## Locating the pressure at which SnO2 (rutile) attains a prescribed lattice parameter c

The question here is at which pressure the lattice parameter c of SnO2 (rutile) reaches 3.195 Å, within 0.002 Å, and calculations with PET-OMat-S in UPET are used to answer it. The calculations, however, can be carried out only at the settings 0, 5, 10 and 15 GPa, and the answer must therefore be sought among these values.

A first calculation at 0 GPa yields 3.238 Å. It is known that pressure usually shortens the lattice parameters. With the current value too high, this fixes the side on which the search must continue, and the run with 5 GPa returned 3.223 Å. Drawing a straight line through the last two points, one expects the target near 14.3 GPa. The run at 15 GPa, the nearest setting to this, yields 3.196 Å. The result falls within the tolerance of the target, and the search is complete after three runs.